We are looking for a crystal among 10 crystals of three elements whose elastic constant C33 is 47.0 GPa to within 10.0 GPa. The elastic constant C33 is calculated for one candidate after another, using PBEsol in VASP 6.6.1. For each candidate, the volume per atom is known from previous calculations. These values are collected here.

```
candidate  structure  volume per atom (Å³)
Si4SnC5          R3m                  11.4
CsHgSb      P6_3/mmc                  39.3
PbBrF         P4/nmm                  21.6
TaNb2Ru3      P4/mmm                  15.5
NaSnN         P6_3mc                  17.3
ScAgO2      P6_3/mmc                  13.6
MgZn4S5          I-4                  19.9
Be4Te3Se       P-4m2                  20.8
AgAu3O2         R-3m                  17.2
K2ZnH4        I4/mmm                  14.0
```

Our choice was guided by earlier results for crystals of three elements, which show that those with a larger volume per atom mostly have a lower elastic constant C33. Our first choice is NaSnN, with a calculated elastic constant C33 of 89.0 GPa. That lies above the target, so we move to MgZn4S5, which has a larger volume per atom of 19.9 Å³. The calculation gives 98.6 GPa. The result for MgZn4S5 moved away from the target, against the rule of thumb. So the volume per atom is not all that counts, and we continue the search. We need to bring the value down, so the next crystal should have a larger volume per atom. We pick Be4Te3Se (20.8 Å³) and get 104.5 GPa. Against the rule of thumb, Be4Te3Se takes us further from the target. The volume per atom is clearly not the whole story, but the search goes on. We need to bring the value down, so the next crystal should have a larger volume per atom. We pick PbBrF (21.6 Å³) and get 47.8 GPa. That matches the target of 47.0 GPa, and so this crystal is the one sought. The search took four runs in total.